Goal for HfTiPb2O6 (Pmm2): find the biaxial strain in the (100) plane at which its volume per atom reaches 14.208 Å³, within 0.030 Å³. We calculate this with PBE in Quantum ESPRESSO 7.5. The available settings are limited to -1.2, 0, +1.2 and +2.4 %, and the answer must be sought among these.

Run 1 at 0 % gives 14.000 Å³.

+1.2 % is the next setting to try, since the current value is too low and stretching a crystal usually gives it more volume. It comes out at 14.205 Å³.

That matches 14.208 Å³ within the tolerance. Search finished.